# Locating a given density of states near the Fermi level among crystals of space group P3m1

A search was made among 9 crystals of space group P3m1 for a density of states near the Fermi level of 0.193 states/eV per atom, within 0.010 states/eV per atom, with each candidate calculated in turn using rev-vdW-DF2 in Quantum ESPRESSO 7.5. The table below gives the known mean atomic mass of each candidate.

| candidate | mean atomic mass (u) |
|---|---|
| MoSnS4 | 57 |
| TiW2Se3S3 | 83 |
| ZrMoSnSe6 | 87 |
| SiGe2C3 | 35 |
| GeC | 42 |
| PdTeSe | 104 |
| CuGe2SnTe5 | 107 |
| TaMoSe3S | 91 |
| CdPbAsCl | 107 |

The choice of candidates was guided by earlier results for crystals of space group P3m1, in which the density of states near the Fermi level was mostly higher where the mean atomic mass was higher.

The first candidate was TaMoSe3S, whose density of states near the Fermi level came out as 0.442 states/eV per atom. Being too high, the result led to the choice of GeC, a crystal with a lower mean atomic mass of 42 u, which yielded 0.193 states/eV per atom. This crystal satisfied the requirement of 0.193 states/eV per atom, and the search closed after two runs.